**Finding the share of Se replaced by Te that gives Ga3InSeS3 (P3m1) the wanted density**

For Ga3InSeS3 (P3m1), the density should come to 4.403 g/cm³, within 0.008 g/cm³, and the task is to find the share of Se replaced by Te that does this. Calculations are made with PBE+D3(BJ) in the unnamed plane-wave code. The calculations can be set up at 0, 33.3, 66.7 and 100 %, and at no other settings.

The run at 100 % comes out at 4.568 g/cm³. The value from the first run, taken at an end of the range, was too high. The settings left to try all lie on the same side of it. Of these, 66.7 % is next, with a result of 4.507 g/cm³.

A linear estimate from the last two points puts the target near 10 %. I run at 0 %, the closest setting, and get 4.400 g/cm³. The result is within the tolerance, so no further runs are needed. The search took three runs in total.